Which of 8 crystals of space group P-42m has a band gap of 1.25 eV, within 0.05 eV? The band gap is calculated for one candidate at a time with rev-vdW-DF2 in CP2K.

Earlier calculations give the following volumes per atom for the candidates.

| candidate | volume per atom (Å³) |
|---|---|
| TaCuAg2Te4 | 30.97 |
| Al2GaInN4 | 12.13 |
| Si6GeSn | 22.51 |
| Cu2WS4 | 21.84 |
| Si6SnC | 19.02 |
| MgCd5As4 | 26.59 |
| YAl2InN4 | 13.60 |
| Si6SnPb | 24.51 |

Earlier results for crystals of space group P-42m show that those with a larger volume per atom mostly have a smaller band gap, which guides the choice of candidates.

1. Calculation begins with TaCuAg2Te4, whose band gap is 1.13 eV.
2. To raise the result, MgCd5As4, with a smaller volume per atom of 26.59 Å³, is calculated next: 0.00 eV.
3. MgCd5As4 moves the result away from the target, so more than volume per atom matters. Since the value is too low, YAl2InN4 follows, with its smaller volume per atom of 13.60 Å³. The result is 1.22 eV.

This crystal is therefore the one sought, and the search ends.